The question was at which pressure the change in volume per atom of Mo5SiB2 (I4/mcm) would reach -2.443 %, within 0.100 %. Calculations with PBEsol in GPAW 26.7.0 were used to answer it. No settings other than 2.5, 5, 7.5 and 10 GPa could be used for the runs.

A first run was made at 5 GPa. It gave -1.667 %. The value was too high. Since one run alone did not indicate the direction, a second one followed at 2.5 GPa, giving -0.852 %. A linear estimate from the last two runs placed the target near 7.4 GPa. The run was made at the nearest available setting, 7.5 GPa, and gave -2.447 %. This result met the target of -2.443 % within the tolerance, which ended the search after three runs.